Using PBE in Quantum ESPRESSO 7.5, we look for the biaxial strain in the (110) plane at which GeO2 (rutile) reaches a maximum zone-centre phonon frequency without LO shift of 751.7 cm⁻¹, allowing a deviation of 2.0 cm⁻¹. The calculations can only be run at the following settings: 0, +0.75, +1.5 and +2.25 %.

The first run, at 0 %, gives 786.6 cm⁻¹. Since the first run, made at the end of the range, gave a value that was too high, every setting that could lower it lies on the same side. We take +0.75 % next and find 773.5 cm⁻¹. From a straight line through the two latest points, the target should lie near +2.00 %. The closest setting available, +2.25 %, yields 752.5 cm⁻¹. With this value inside the tolerance, the search is complete after three runs.